Matching a required formation energy within a set of crystals that contain copper

Our goal is a crystal with a formation energy of −0.589 eV/atom, allowing 0.020 eV/atom either way. There are 10 crystals that contain copper to choose from, and each calculation, done with PBE in SIESTA, covers one of them. The table below gives the mean atomic mass of each candidate, which is known beforehand.

| candidate | structure | mean atomic mass (u) |
|---|---|---|
| AlCu2Ru | R-3m | 63.79 |
| BaAlCuH6 | F-43m | 25.99 |
| Al2Cu3Ru3 | R-3m | 68.48 |
| Al2CuAgSe4 | I-4 | 67.66 |
| CuAg5Sn2 | Pmm2 | 105.04 |
| CoCu2Sn | Pmmn | 76.18 |
| Al8Ni5Cu2Ru | Cmmm | 46.09 |
| InCuC2O6 | R-3 | 29.84 |
| CuPb2S3 | P-6 | 95.69 |
| GaCuSe2 | I-42d | 72.80 |

To choose the next candidate, we use a trend from earlier results for crystals that contain copper: where the mean atomic mass is higher, the formation energy is mostly higher too.

1. First up is Al2Cu3Ru3, with a result of −0.062 eV/atom.
2. Since the result exceeds the target, the next candidate has a lower mean atomic mass. This is InCuC2O6 (29.84 u), which gives −1.200 eV/atom.
3. Using a linear estimate through the last two points, we aim for a mean atomic mass of about 50.59 u. That leads us to Al8Ni5Cu2Ru, with 46.09 u, and the result is −0.576 eV/atom.

This crystal fits the target, and the search is done.